The question is at which biaxial strain in the (0001) plane the Fermi velocity of MgCuO2 (P-6m2) comes to 2.851 ×10⁵ m/s, within 0.006 ×10⁵ m/s. It is settled by r2SCAN calculations run in the unnamed plane-wave code. Runs are possible only at -1, 0, +1 and +2 %.

At 0 % the result is 2.905 ×10⁵ m/s. The value is above the target. A single run says nothing about direction, so +2 % is tried as well and gives 2.839 ×10⁵ m/s. The results at 0 % and +2 % bracket the target. A run at +1 %, in between, gives 2.855 ×10⁵ m/s. Close enough to 2.851 ×10⁵ m/s, and the search stops here.